For NbB2 (P6/mmm), the lattice parameter a depends on share of B replaced by Al. The aim is a value of 3.10 Å, within 0.01 Å. The calculations are done with PBEsol in the unnamed code. The settings at which a calculation may be performed are restricted to 0, 2.78, 6.25 and 12.5 %.

The first run is at 6.25 %. It gives 3.16 Å. The value is above the target. The direction is not yet known. A second run at 2.78 % gives 3.12 Å. The last two runs give a straight line. That line hits the target at roughly 1.0 %. So the next run is at 0 %. It yields 3.10 Å. The target is met within the tolerance. That ends the search after three runs.